# Adjusting the shear strain between [001] and [110] to set the mean nearest-neighbour distance of InP (zinc blende)

To find the shear strain between [001] and [110] for which the mean nearest-neighbour distance of InP (zinc blende) equals 2.5651 Å within 0.0009 Å, we run a series of vdW-DF-cx calculations in SIESTA. Runs can be carried out at 0, +1.8, +3.6 and +5.4 % but not in between or beyond these settings.

We start at 0 %, which gives 2.5718 Å.
With the first run already at an end of the range and its value too high, there was just one direction left to go. Moving that way to +1.8 % gave 2.5651 Å.
That is within the tolerance, so the search stops here.